Target minimum direct gap of GaInN2 (Pmn2_1): determination of the biaxial strain in the (001) plane

At which biaxial strain in the (001) plane does the minimum direct gap of GaInN2 (Pmn2_1) reach 2.005 eV, within 0.008 eV? Calculations with PBE0@PBE in GPAW 26.7.0 answer this. Before these calculations, each structure was relaxed with PBE. Settings other than -2, -1, 0, +1 and +2 % are not available.

First run: 0 %, with 1.954 eV.

Too low, with no direction known from one run. A second run at −2 % gives 2.010 eV. The result is within the tolerance, so the search stops here, after two runs.